### Finding the biaxial strain in the (001) plane at which IrMoGe2 (P2_1) reaches a target volume per atom

The aim is the biaxial strain in the (001) plane at which IrMoGe2 (P2_1) has a volume per atom of 15.14 Å³, to within 0.01 Å³. Calculations use r2SCAN in VASP 6.6.1. The available settings are -2.4, -1.6, -0.8 and 0 %. No other setting can be run.

The first run, at -0.8 %, gives 15.17 Å³. It is known that stretching a crystal usually gives it more volume. Because the current value is too high, the next run used -2.4 % and obtained 15.09 Å³.

A linear estimate puts the target at roughly -1.40 %, so the next run is at -1.6 %, the closest setting. It gives 15.14 Å³. That result is within the tolerance, and the search stops after three runs.

Taken together, the runs form the sequence shown in the table below, from first to last.

```
strain (%)  volume per atom (Å³)
-0.8                       15.17
-2.4                       15.09
-1.6                       15.14
```